# Finding a crystal with a given maximum zone-centre phonon frequency without LO shift among crystals of three elements

The question is which of 11 crystals of three elements has a maximum zone-centre phonon frequency without LO shift of 1630.71 cm⁻¹. A tolerance of 10.00 cm⁻¹ is allowed. Each candidate is calculated one at a time with PBE in VASP 6.6.1.

From earlier calculations we have the following volumes per atom.

| candidate | structure | volume per atom (Å³) |
|---|---|---|
| Ge2SeS | Pmmn | 22.6 |
| CsCd4As3 | P4/mmm | 29.0 |
| Cd3Te2Se | P6_3mc | 34.1 |
| Sr3SiSe | P3m1 | 35.5 |
| LiHF2 | R-3m | 8.8 |
| CoPdSi | half-Heusler | 13.9 |
| PtIrSi2 | Pmc2_1 | 14.9 |
| AlWBi | I4mm | 18.9 |
| Ta2OsMo | Heusler | 16.4 |
| LiCuCl2 | P4/mmm | 17.0 |
| AlCoCu | P3m1 | 12.5 |

We limit the rule to crystals of three elements. For these, earlier results show that a larger volume per atom mostly means a lower maximum zone-centre phonon frequency without LO shift. The next candidate is chosen accordingly.

First candidate: Ta2OsMo, with a maximum zone-centre phonon frequency without LO shift of 226.39 cm⁻¹. The value falls short of the target. We pick a smaller volume per atom. LiHF2 has 8.8 Å³ and yields 1632.87 cm⁻¹. This matches the target of 1630.71 cm⁻¹. The crystal sought is found after two runs.